# Identification of a crystal with a specified volume per atom among crystals of space group P-43m

This search concerns 12 crystals of space group P-43m, of which one with a volume per atom within 0.900 Å³ of 27.281 Å³ is to be found. Each candidate is evaluated separately in VASP with revTPSS.

For guidance, the mean atomic mass of every candidate, known in advance, is tabulated below.

| candidate | mean atomic mass (u) |
|---|---|
| Sn3C5 | 52.02 |
| Hg3PbTe4 | 164.92 |
| AlIn3N4 | 53.43 |
| Al4SbAs3 | 56.81 |
| Sc3GaN4 | 32.58 |
| AlB3Sb4 | 68.31 |
| Cd3HgTe4 | 131.03 |
| Nb4Fe4Sb3As | 86.27 |
| Si3Ge4Sn | 61.69 |
| Ge5Sn3 | 89.91 |
| Ga3InAs4 | 77.96 |
| Cu3AsS4 | 49.23 |

In earlier results for crystals of space group P-43m, the mean atomic mass and the volume per atom mostly rise together: a higher mean atomic mass goes with a larger volume per atom. This trend is used in selecting the next candidate.

A first calculation for AlIn3N4 gave a volume per atom of 14.324 Å³. As the last result is too low, Cd3HgTe4, with a higher mean atomic mass (131.03 u), was calculated next and gave 35.300 Å³. A straight line through the last two results put the target at a mean atomic mass of about 101.36 u. Of the remaining candidates, Ge5Sn3 came nearest (89.91 u) and gave 27.479 Å³. The target is met by Ge5Sn3, at 27.479 Å³. The search required three runs.